### Tuning the minimum direct gap of AlGaSbP (P3m1) by thickness of a film with (11-20) faces

At which thickness of a film with (11-20) faces does the minimum direct gap of AlGaSbP (P3m1) come to 0.7 eV, within 0.1 eV? Calculations with PBEsol+D3(BJ) in GPAW 26.7.0 answer this. The structures used here come from an earlier relaxation with PBEsol. Runs are available only at the following settings: 4.1, 8.2, 12.3 and 16.4 Å.

The first run, at 8.2 Å, gives 1.3 eV.

The value is above the target, and a single run cannot tell the direction. A second run at 4.1 Å gives 1.7 eV.

That moved away from the target. The next run therefore goes to the other side, to 16.4 Å, and gives 0.4 eV.

Since the target falls between the values at 8.2 Å and 16.4 Å, 12.3 Å is tried next. The result is 0.7 eV.

That falls within the tolerance, which completes the search in four runs.